We searched for the biaxial strain in the (0001) plane that brought the volume per atom of Te (P3_121) to 32.10 Å³, to within 0.08 Å³, using PBE+D3(BJ) calculations in GPAW. Only a fixed set of settings was available for the simulations: -2, -1, 0, +1 and +2 %.

The initial run was made at 0 % and gave 31.74 Å³. The value so far was too low. Since stretching a crystal usually gives it more volume, the next run used +1 %, which gave 32.15 Å³. That was close enough to 32.10 Å³, and the search ended after two runs.